**Search for the biaxial strain in its plane that gives MoBr2O2 (single layer) the wanted minimum direct gap**

Using GPAW with rSCAN, a series of runs for MoBr2O2 (single layer) was made to locate the biaxial strain in its plane that gives a minimum direct gap of 1.72 eV to within 0.01 eV. Prior to computing the properties, each structure was relaxed with PBE. Only the settings -0.5, 0, +0.5 and +1 % were accessible in the calculations.

A value of 1.64 eV is obtained in the first run, at 0 %. To see which way to move from a value that is too low, the setting is changed to -0.5 %, where the result is 1.57 eV. Joining the last two runs by a straight line gives an estimate of about +0.57 %, and the closest setting that can be used, +0.5 %, gives 1.72 eV. With 1.72 eV at +0.5 %, the target is met after three runs.